For Al8C3N4 (R-3m), we seek the pressure giving a density of 3.10 g/cm³, with a tolerance of 0.01 g/cm³, from PBE calculations carried out in SIESTA. Calculations are available only at 0, 2.5, 5 and 10 GPa.

The first run, at 0 GPa, gives 3.01 g/cm³.

It is known that pressure raises the density. As the result was too low, the search moved to 5 GPa and obtained 3.10 g/cm³. This result lies within the tolerance, which ends the search after two runs.